The pressure is varied until the volume per atom of ZrSi2O6 (C222) comes to 16.50 Å³, within 0.07 Å³. The runs use PBEsol in the unnamed code. The search is limited to the settings 0, 2, 4 and 8 GPa, since runs are possible there and nowhere else.

Starting at 0 GPa, the calculation gives 17.13 Å³.

So far the result is too high. It is known that pressure lowers the volume per atom. This points to 4 GPa as the next setting, which gives 16.46 Å³.

This result is close enough to the target, so no further run is needed.

An interpolation between the runs puts exactly 16.50 Å³ at about 3.76 GPa.